Among 8 crystals that contain nickel, one with a band gap of 3.0 eV, within 0.1 eV, is sought. Each candidate gets a separate HSE06 calculation in VASP 6.6.1. Structures come from a prior relaxation with PBEsol. For guidance, the mean atomic mass of each candidate is given here.

```json
[
  {"candidate": "MgNiO2 (R-3m)", "mean atomic mass (u)": 29},
  {"candidate": "CsKNiF6 (F-43m)", "mean atomic mass (u)": 38},
  {"candidate": "CsNaNiF6 (F-43m)", "mean atomic mass (u)": 37},
  {"candidate": "CsLiNiF6 (F-43m)", "mean atomic mass (u)": 35},
  {"candidate": "CsRbNiF6 (F-43m)", "mean atomic mass (u)": 43},
  {"candidate": "BaSrNiMoO6 (F-43m)", "mean atomic mass (u)": 48},
  {"candidate": "NiF2 (rutile)", "mean atomic mass (u)": 32},
  {"candidate": "Al4NiPtRu2 (P4/mmm)", "mean atomic mass (u)": 70}
]
```

Earlier results for crystals that contain nickel show that a higher mean atomic mass mostly goes with a smaller band gap. This guides the choice.

The search starts with NiF2, which gives 6.0 eV. This is too high, so the next candidate has a higher mean atomic mass: BaSrNiMoO6, at 48 u. It gives 3.0 eV. This crystal is the one sought, and the search ends.